The question is which of 11 crystals of the Cu3Au type that contain gold has a volume per atom of 16.691 Å³, within 0.100 Å³. I calculated the volume per atom for one candidate at a time, with PET-OMat-S in UPET 0.3.1. This table lists the known mean atomic mass of every candidate.

```
candidate  mean atomic mass (u)
Ag3Au                     130.1
YAu3                      170.0
VAu3                      160.5
AuPd3                     129.1
LiAu3                     149.5
Cu3Au                      96.9
FeAu3                     161.7
CdAu3                     175.8
Ti3Au                      85.1
ZnAu3                     164.1
AgAu3                     174.7
```

For crystals of the Cu3Au type that contain gold, earlier results link the two properties. Those with a higher mean atomic mass mostly have a larger volume per atom. I picked candidates on that basis.

The first candidate is ZnAu3. Its volume per atom comes out as 17.179 Å³.

Too high, so I picked VAu3, whose mean atomic mass is lower at 160.5 u. Its result is 17.530 Å³.

The rule of thumb doesn't hold for VAu3. Its result moved away from the target, so mean atomic mass is not the whole story. As the result is too high, LiAu3 was taken next because of its lower mean atomic mass, 149.5 u, and it gives 16.701 Å³.

That settles it, after three runs in total.